I want the thickness of a film with (001) faces at which CoPt (Pmma) has a net spin moment per atom of 1.205 μB, to within 0.006 μB. The runs are AM05 calculations in SIESTA. Structure relaxation was done earlier, with PBEsol. The settings available to me are 4.6, 9.1, 13.7 and 18.2 Å, and no others.

I start at 4.6 Å, which gives 1.266 μB. The first run already sat at an end of the available settings and gave a value that is too high. Only one direction is left to try. I took 9.1 Å, which gives 1.201 μB. That is within the tolerance, so I stop here after two runs.